The question is which pressure brings the volume per atom of In (I4/mmm) to 24.80 Å³ within 0.04 Å³. It is answered by runs with PBEsol in the unnamed code. Results can be obtained at 0, 0.5, 1 and 1.5 GPa only.

The first run, at 0 GPa, gives 25.60 Å³. So far the value is too high. It is known that pressure lowers the volume per atom. This points to 1 GPa as the next setting. The result is 25.05 Å³. A linear estimate from the last two runs puts the target at about 1.45 GPa. The closest setting on offer is 1.5 GPa. It gives 24.80 Å³. This meets the target of 24.80 Å³. The search took three runs.